Calculations with PET-OMAD-S in UPET are used to find the strain along [110] under uniaxial stress at which GeSnPb2 (P-4m2) has a volume per atom of 34.732 Å³, to within 0.010 Å³. Calculations are available for -3, -2, -1 and 0 % only.

Starting at 0 %, a value of 34.801 Å³ is obtained.

It is known that stretching a crystal usually gives it more volume. As the current value is too high, -1 % is run next and gives 34.727 Å³.

With this, the tolerance is satisfied. In total, two runs were made.

An interpolation between the runs gives about -0.93 % as the setting for exactly 34.732 Å³.